An elastic constant C33 of 249.0 GPa, within 10.0 GPa, is the target of this search among 15 crystals of four elements. For each candidate, the elastic constant C33 is obtained from a separate PET-OMat-S calculation in UPET.

For each candidate, the mean nearest-neighbour distance obtained in earlier calculations is shown below.

| candidate | mean nearest-neighbour distance (Å) |
|---|---|
| BaSrMn2O6 (P-6m2) | 2.112 |
| TiNbWC2 (R3m) | 2.146 |
| VPb2AsO6 (P4/mmm) | 2.116 |
| BaSrZr2O6 (P4/mmm) | 2.266 |
| Al2RuBiO6 (R3) | 1.953 |
| AlInCdO4 (R3m) | 2.017 |
| KNaLi2Se2 (P4mm) | 2.813 |
| SrNiCuAs2 (I-4m2) | 2.601 |
| ZrCr3CN3 (P3m1) | 2.064 |
| Al3Ga2InP6 (P3m1) | 2.400 |
| CsZn4AsN2 (P4/mmm) | 2.345 |
| Ca2AgAuP2 (P-6m2) | 2.718 |
| Al5Ni2PtRu2 (P4/mmm) | 2.543 |
| Ga2In3As3P2 (R3m) | 2.530 |
| Ba2LaVO6 (I4/m) | 2.155 |

Candidates are selected using a trend found in earlier results for crystals of four elements: those with a larger mean nearest-neighbour distance mostly have a lower elastic constant C33. For KNaLi2Se2, the first candidate, the calculated elastic constant C33 is 23.0 GPa. A smaller mean nearest-neighbour distance is sought in the next candidate because the last result lies below the target. This leads to Al3Ga2InP6, with 2.400 Å, which gives 159.5 GPa. From the last two results, a linear estimate points to a mean nearest-neighbour distance of roughly 2.129 Å. Among those left, VPb2AsO6 is closest with 2.116 Å. It returns 222.2 GPa. A linear estimate from the last two results places the target near a mean nearest-neighbour distance of 1.995 Å. The closest remaining candidate is AlInCdO4, at 2.017 Å, which yields 264.7 GPa. Drawing a straight line through the last two points, the target should sit near a mean nearest-neighbour distance of 2.054 Å. ZrCr3CN3 is nearest among those left, with 2.064 Å, and comes out at 658.6 GPa. The result for ZrCr3CN3 moved away from the target, contrary to the rule of thumb, which shows that the mean nearest-neighbour distance is not the only factor. The search is continued. A larger mean nearest-neighbour distance is sought in the next candidate because the last result lies above the target. This leads to BaSrMn2O6, with 2.112 Å, which gives 250.5 GPa. With this result inside the tolerance, the crystal is identified as the one sought, after six runs.